The question was which of 13 crystals of space group P4/nmm that contain nitrogen comes to a density of 10.79 g/cm³, within 0.20 g/cm³. I calculated the density one candidate at a time with r2SCAN in the unnamed code. I started from the known mean atomic mass of each candidate, listed in the table below.

```
candidate  mean atomic mass (u)
TiV2N                     40.94
NbCr2WN2                  68.13
BaZrN2                    64.14
TaVN                      81.97
TiTaN                     80.94
ZrWN                      96.36
RuMoN                     70.34
TaNbN                     95.95
ScHfN2                    62.87
TaSeN                     91.31
TiMo2N                    63.44
TaAlN                     73.98
GaInN2                    53.14
```

The choice was guided by earlier results for crystals of space group P4/nmm that contain nitrogen, where those with a higher mean atomic mass mostly also have a higher density.

For TaVN, the first one I calculated, the result was 11.81 g/cm³. This was too high, which called for a lower mean atomic mass. I chose TaAlN at 73.98 u, and the result was 9.37 g/cm³. A straight line through the last two results puts the target at a mean atomic mass of about 78.63 u. Of the crystals left, TiTaN comes nearest, at 80.94 u, and it gave 10.67 g/cm³. That makes this crystal the one being looked for, and the search stops here.